**Looking through crystals of two elements for a given electronic permittivity**

So here's the problem: of 16 crystals of two elements, which one has an electronic permittivity of 2.13, to within 0.20? We'll compute the electronic permittivity one candidate at a time, with PBE+D3 in Quantum ESPRESSO 7.5. We took the structures as relaxed with PBE and then ran the calculations on them. So before starting, here is the band gap of each candidate, as found in earlier calculations.

```
candidate,band gap (eV)
Si3N4 (P6_3/m),4.3
K2Te (antifluorite),2.1
SnO2 (I4_1/amd),1.3
SiO2 (I4_1/amd),5.8
SiC (wurtzite),2.3
GaN (wurtzite),1.7
ZnO (rock salt),0.7
La2O3 (P6/mmm),1.6
SiC (P3m1),1.8
SiC (zinc blende),1.4
K2Se (antifluorite),2.1
AlN (wurtzite),4.0
BN (wurtzite),5.2
MgF2 (rutile),6.9
MgO (rock salt),4.5
Si3N4 (I-43d),4.0
```

So for crystals of two elements, the earlier results suggest a rule: when the band gap is larger, the electronic permittivity is mostly lower. We use that to pick candidates. We start with SiC (P3m1), and its electronic permittivity comes out at 7.06. We're over the target, so the next candidate should have a larger band gap. MgF2 has 6.9 eV, and it comes out at 2.00. That is within the tolerance, so this crystal is the one we were looking for, found after two runs.